Task: find the strain along [100] under uniaxial stress that brings the volume per atom of SnPb5Se3S3 (Cm) to 26.319 Å³ (tolerance 0.030 Å³). Method: PBEsol, program: VASP. The calculations are restricted to the settings -4.5, -3, -1.5 and 0 %.

Starting at 0 % gives 26.694 Å³. The last result is too high, and stretching a crystal usually gives it more volume. Accordingly, -3 % is tried next. It yields 26.391 Å³.

The value moved toward the target but did not reach it. Going further, to -4.5 %, gives 26.237 Å³. No setting meets the tolerance. The target 26.319 Å³ lies between the results for -4.5 % and -3 %, which are neighbours, but neither result is close enough. The closest is -3 %, with 26.391 Å³. A straight line between the two results reaches the target at about -3.7 %.